We want to know at what biaxial strain in the (001) plane the phonon-limited resistivity at 300 K of YS (rock salt) comes to 28.6 μΩ cm, give or take 0.6 μΩ cm. To find out, we run r2SCAN in the unnamed code. Calculations are limited to this set: -1.6, -0.8, 0, +0.8 and +1.6 %.

We start at 0 % and get 25.7 μΩ cm.

The value is below the target, but from a single run we cannot tell the direction. A second run at +1.6 % gives 34.0 μΩ cm.

A linear estimate from the last two runs points to about +0.56 %. We take +0.8 %, the closest available setting, and get 28.9 μΩ cm.

This is within the tolerance of the target, so the search stops here.